The lattice parameter a of Zr2Hf2CN3 (P3m1) depends on the pressure. Runs with PET-OMat-S in UPET are used to find where it comes to 3.2036 Å, within 0.0010 Å. Runs can only be done at 0, 1.5, 3 and 4.5 GPa. Nothing in between is available.

A first run at 4.5 GPa gives a value of 3.1828 Å. So far the result is too low. It is known that pressure usually shortens the lattice parameters. This points to 1.5 GPa as the next setting, and it gives 3.1964 Å. Joining the last two results by a straight line gives about -0.1 GPa for the target. At 0 GPa, the nearest setting, the result is 3.2034 Å. The target of 3.2036 Å is met within the tolerance, and the search finishes after three runs.

For reference, the runs are collected here in the order in which they were carried out.

| pressure (GPa) | a (Å) |
|---|---|
| 4.5 | 3.1828 |
| 1.5 | 3.1964 |
| 0 | 3.2034 |